At which biaxial strain in the (001) plane does the minimum direct gap of LaInO3 (Pnma) come to 2.57 eV, within 0.01 eV? This was determined from PBE calculations in VASP. Only the settings -1, 0, +1 and +2 % are accessible in the present set of runs.

Starting from 0 %, we obtain 2.72 eV. This is too high. Since one run does not show which direction to take, a second run was made at +2 %, giving 2.57 eV. The result agrees with the target of 2.57 eV within the tolerance, so the search stopped here.